## A search among crystals of space group P-6m2 that contain boron for a given density

We search 10 crystals of space group P-6m2 that contain boron for a density of 6.17 g/cm³. The tolerance is 0.20 g/cm³. Candidates are calculated one after the other with PBEsol in VASP.

The mean atomic mass is known for every candidate. It is listed below.

| candidate | mean atomic mass (u) |
|---|---|
| Na2AlBC2 | 18.0 |
| GaAg2Si2B | 58.7 |
| CrBC | 24.9 |
| TaVBe2B2 | 45.3 |
| AlCu2BC2 | 31.5 |
| AlAu2BC2 | 76.0 |
| Nb4BP2N | 57.3 |
| Hg3Ge3B2C2 | 86.5 |
| GaAu2Si2B | 88.4 |
| AlAg2BC2 | 46.3 |

This trend holds for crystals of space group P-6m2 that contain boron in earlier results: a higher mean atomic mass mostly means a higher density. It guides the next choice.

For Na2AlBC2, the first candidate, the density is 2.39 g/cm³. Since the value is too low, we try GaAg2Si2B. Its mean atomic mass of 58.7 u is higher. The result is 6.08 g/cm³. The result is close enough to 6.17 g/cm³, so this is the crystal looked for.